The question is at which strain along [100] under uniaxial stress the effective electron mass of Ba2HfTiO6 (Pmm2) reaches 0.78 mₑ, within 0.01 mₑ, and PBE calculations in VASP 6.6.1 are used to find it. The choice is restricted to -2, -1, 0 and +2 %, since those are the only settings at which runs can be made.

At 0 %, the first result is 0.83 mₑ. The value is above the target. With only one run there is no way to know which direction helps, so a second calculation at -1 % follows and yields 0.80 mₑ.

A straight line through the last two runs reaches the target at about -1.7 %. The nearest available setting is -2 %, which gives 0.78 mₑ. This is close enough to the target of 0.78 mₑ, and the search ends after three runs.

The table below lists every run from the steps above, in the order they were carried out.

| strain (%) | electron mass (mₑ) |
|---|---|
| 0 | 0.83 |
| -1 | 0.80 |
| -2 | 0.78 |